The question is this. Which of 9 crystals of space group P-4m2 that contain antimony has a Debye temperature of 223.9 K, within 7.0 K? The Debye temperature is calculated for one candidate at a time, with PBEsol in GPAW 26.7.0.

Below, the candidates appear with their known mean atomic mass.

```
candidate    mean atomic mass (u)
B2SbAs                      54.58
Al2SbP                      51.67
GaAlSb2                     85.06
GaTlSb2                    129.41
Li2Zn2SbP                   49.56
In2SbP                      95.59
GaInSb2                    107.02
Al2GaIn3Sb6                 99.89
In3AgSb2Te2                118.88
```

Among crystals of space group P-4m2 that contain antimony, a higher mean atomic mass mostly goes with a lower Debye temperature. We use this to guide the search. We begin with In3AgSb2Te2. The result is 177.3 K. The value is too low. A lower mean atomic mass is called for, so GaInSb2 comes next (107.02 u). The result is 215.1 K. A linear estimate from the last two results points to a mean atomic mass near 104.26 u. The closest candidate left is Al2GaIn3Sb6, with 99.89 u. Its value is 228.7 K. With this result the target is met. The search ends here.